Let us find the number of layers at which GaSe (P6_3/mmc) reaches an electron affinity of 3.477 eV, to within 0.020 eV. We try settings one at a time, calculating each with GPAW at the HSE06@PBE level. A relaxation with PBE+D3(BJ) provided the crystal structures for these calculations. The available settings are limited to 1, 2, 3 and 4 layers.

The first run, at 2 layers, gives 3.660 eV.

The value is above the target, but a single run does not show the direction. A second run at 1 layer gives 3.483 eV. The result falls within the tolerance, so the search is finished after two runs.